Using LDA in CP2K, we calculate the density of states near the Fermi level of La3Ni2B2N3 (I4/mmm) at several values of the biaxial strain in the (001) plane until it reaches 0.413 states/eV per atom, within 0.005 states/eV per atom. Here the available settings are -2.4, -1.2, 0, +1.2 and +2.4 %, and results exist for no others.

We begin at 0 % and obtain 0.347 states/eV per atom.
That lies below the target. To learn which way to move, we add a run at +1.2 %, which gives 0.328 states/eV per atom.
The direction was wrong. Going to the other side, to -1.2 %, yields 0.375 states/eV per atom.
On a straight line through the last two points, the target lies at about -3.1 %. The closest setting we can use is -2.4 %, and there the result is 0.412 states/eV per atom.
The result agrees with 0.413 states/eV per atom to within the tolerance, and no further runs are needed.